Which of these 14 crystals that contain scandium has a band gap of 1.44 eV, within 0.10 eV? To find out, we calculate the band gap candidate by candidate, with PBE in SIESTA.

The following table gives the mean nearest-neighbour distance for each candidate, as obtained in earlier calculations.

```
candidate   structure  mean nearest-neighbour distance (Å)
ScCrMo2          P2/m                                2.677
La2ScTiO6       Fm-3m                                2.147
Sc4SeS2O3          C2                                2.254
ScIn3      Cu3Au type                                3.214
BaLaScO4         I4mm                                2.211
SrScCu10       P6/mmm                                2.564
ScInSi2O7        C2/m                                1.736
ScB3N4             Cm                                1.563
YScN2            P3m1                                2.192
LuScIn2N4          Cm                                2.313
ScGaO3       P6_3/mmc                                1.997
La2ScTiO6        I4/m                                2.121
Sc2CN          P4/mmm                                2.296
ScAlO3            R3c                                1.931
```

The choice is guided by what earlier results show for crystals that contain scandium. Within this group, a larger mean nearest-neighbour distance mostly comes with a smaller band gap.

We begin with ScCrMo2, which gives 0.00 eV.

We are below the target, and a crystal with a smaller mean nearest-neighbour distance comes next: Sc2CN, at 2.296 Å. Its result is 0.00 eV.

Since the value is too low, the next candidate should have a smaller mean nearest-neighbour distance. We take ScAlO3, with 1.931 Å, which gives 4.67 eV.

A linear estimate gives a mean nearest-neighbour distance of about 2.183 Å. Among the remaining candidates, YScN2 comes closest at 2.192 Å. It gives 1.42 eV.

That matches the target of 1.44 eV, so this is the crystal we wanted, and the search is complete after four runs.